### Search among crystals of space group Pmm2 that contain sulfur for a set minimum direct gap

Among 9 crystals of space group Pmm2 that contain sulfur, we look for a minimum direct gap of 3.0 eV within 0.1 eV, calculating one candidate after another with HSE06@PBE in GPAW 26.7.0. The crystal structures had been relaxed with PBE before these calculations. For every candidate, the mean atomic mass is known beforehand and given below.

| candidate | mean atomic mass (u) |
|---|---|
| MgZnSeS | 50.18 |
| Zn2Hg2SeS3 | 88.39 |
| MgZn2S3 | 41.87 |
| Pb2SeS | 131.36 |
| CsYSO | 67.47 |
| Ge8Te3Se3S2 | 79.05 |
| ZrHf3S8 | 73.60 |
| CsInSO | 73.95 |
| MgCdSeS | 61.94 |

Among crystals of space group Pmm2 that contain sulfur, a higher mean atomic mass has mostly gone with a smaller minimum direct gap in earlier results, and the search uses this as a guide.

1. First, Zn2Hg2SeS3: the result is 1.2 eV.
2. The value is short of the target, so we pick MgZn2S3, whose mean atomic mass is lower at 41.87 u. The calculation gives 3.4 eV.
3. From the last two results, a linear estimate points to a mean atomic mass of roughly 50.33 u. Among those left, MgZnSeS is closest with 50.18 u. It returns 3.0 eV.

This crystal falls within the tolerance and is therefore the match. The search took three runs.